The search covers 13 crystals of space group P4mm that contain nitrogen, looking for a volume per atom of 9.8 Å³ give or take 0.1 Å³. Each candidate is calculated in turn, with SevenNet-0 in SevenNet. The mean atomic mass of each candidate is already known and is listed below.

| candidate | mean atomic mass (u) |
|---|---|
| HfCrW2N2 | 104.36 |
| Y3Sc2GaN6 | 42.53 |
| HfTi3CN3 | 47.02 |
| Sc2GaIn3N6 | 49.01 |
| Nb2Cr2CN | 52.64 |
| HfV3CN3 | 48.17 |
| ZrHfTi2N4 | 52.68 |
| HfTi2MoN4 | 53.28 |
| HfVW2N2 | 104.19 |
| Ta3Mo3N4 | 88.67 |
| HfSi3CN3 | 39.60 |
| Sc2Al3GaN6 | 27.05 |
| HfW2MoN2 | 111.69 |

Among crystals of space group P4mm that contain nitrogen, a higher mean atomic mass has mostly gone with a larger volume per atom in earlier results. The search uses this as a guide, within crystals of space group P4mm that contain nitrogen.

1. Starting with HfVW2N2, the result is 12.2 Å³.
2. That is too high, so next comes a crystal with a lower mean atomic mass: HfTi3CN3, at 47.02 u. It gives 10.4 Å³.
3. Linear estimate from the last two results: a mean atomic mass of about 27.96 u. The closest remaining candidate is Sc2Al3GaN6, at 27.05 u. It gives 9.8 Å³.

This crystal is the one sought. The search is complete after three runs.